**Candidates among crystals of space group C2/m that contain selenium for a specified minimum direct gap**

I search 8 crystals of space group C2/m that contain selenium for a minimum direct gap of 0.52 eV ± 0.03 eV, calculating one candidate after another with LDA in SIESTA.

For each candidate, the volume per atom is already known from earlier calculations:

```
candidate  volume per atom (Å³)
TeSe2                    31.199
In2SeS                   23.369
WMoSe4                   19.823
Ge4Te3Se                 24.596
Ga2SeS                   22.365
Mo2Se3S                  19.067
Pb4Te3Se                 31.553
W2Se3S                   19.148
```

Within crystals of space group C2/m that contain selenium, earlier results link a larger volume per atom to a smaller minimum direct gap in most cases. I let this steer the search. First, Ga2SeS: 1.04 eV. The result is above the target. Next is TeSe2, whose volume per atom is larger at 31.199 Å³. It gives 0.52 eV. It matches the target of 0.52 eV, and I stop after two runs.